Our aim is a film height of 3.034 Å for PtPI (single layer), within 0.008 Å. The setting to vary is the biaxial strain in its plane, and each run is a PET-MAD-S 1.6 calculation in UPET. Runs can be done at 0, +1, +2 and +4 %, but not at any setting in between or beyond.

Our starting point is 0 %, which gives 3.108 Å. Starting at one end of the range gave a value above what we want. From here the search can only go one way, so we try +2 %. The result is 3.030 Å. That falls close enough to 3.034 Å, and the search is done. Interpolation between the runs places exactly 3.034 Å at about +1.90 %.